Which biaxial strain in the (100) plane gives PbTiO3 (P4mm) a minimum direct gap of 2.025 eV, within 0.010 eV, is determined here by calculations with WC in SIESTA 5.4.2. Runs could be performed at 0, +1.2, +2.4 and +3.6 % and at no other settings.

At 0 %, the first run yields 1.849 eV. With the first run placed at the extreme end of the range and its result too low, the search could only move in one direction. +2.4 % was therefore tried next, giving 2.029 eV. Since this is within the tolerance of the target value, the search was complete after two runs. For exactly 2.025 eV, interpolation between the runs suggests about +2.35 %.